A search of crystals with the wurtzite structure for a specified mean nearest-neighbour distance

Using CHGNet 0.3.0+D3(BJ) in the chgnet package, we compute the mean nearest-neighbour distance of 10 crystals with the wurtzite structure one by one until a candidate reaches 1.911 Å within 0.030 Å.

The candidates and their known mean atomic mass are as follows.

```json
[
  {"candidate": "AlN", "mean atomic mass (u)": 20.5},
  {"candidate": "ZnS", "mean atomic mass (u)": 48.7},
  {"candidate": "InN", "mean atomic mass (u)": 64.4},
  {"candidate": "CuBr", "mean atomic mass (u)": 71.7},
  {"candidate": "BN", "mean atomic mass (u)": 12.4},
  {"candidate": "AlSb", "mean atomic mass (u)": 74.4},
  {"candidate": "CuCl", "mean atomic mass (u)": 49.5},
  {"candidate": "GaN", "mean atomic mass (u)": 41.9},
  {"candidate": "CuI", "mean atomic mass (u)": 95.2},
  {"candidate": "CdS", "mean atomic mass (u)": 72.2}
]
```

For crystals with the wurtzite structure, a higher mean atomic mass mostly goes with a larger mean nearest-neighbour distance in earlier results. We use this trend to choose the next candidate. For AlSb, the first candidate, the calculation gives 2.653 Å. This is too high, so we turn to a crystal with a lower mean atomic mass: AlN, with a mean atomic mass of 20.5 u, gives 1.890 Å. The search ends with AlN, whose value of 1.890 Å matches 1.911 Å within the tolerance.